The task is to determine the biaxial strain in the (001) plane that brings the mean nearest-neighbour distance of WMoN2 (Pmm2) to 2.1945 Å ± 0.0010 Å, by calculations with PBE in the unnamed code. Results can be obtained at 0, +1, +2 and +3 %, but not at intermediate settings.

At +1 %, the starting point, the result is 2.1852 Å. The current result is too low, and stretching a crystal usually moves its atoms apart. This points to +2 % as the next setting. The run there gives 2.1946 Å. The search ends here, after two runs. The result is within the tolerance. Interpolation between the runs gives about +1.99 % for a value of exactly 2.1945 Å.